## Finding the thickness of a hydrogen-capped film with (001) faces at which Si (diamond) reaches a target minimum direct gap

Using VASP 6.6.1 with SCAN, we search for the thickness of a hydrogen-capped film with (001) faces that gives Si (diamond) a minimum direct gap of 1.984 eV, accepting any result within 0.070 eV of this value. As a preliminary step, the crystal structures had been relaxed with PBE, and these structures were then used unchanged. The setup permits computations at 4.1, 6.8, 9.6 and 12.3 Å, and no further settings are included in the series.

We begin at 12.3 Å, where the calculation yields 1.388 eV. With the first run placed at the outermost setting and its result below the target, every remaining candidate lies on one side. The next step is 6.8 Å, and it gives 1.966 eV. That is close enough to the target, so the search stops at this point, having taken two runs.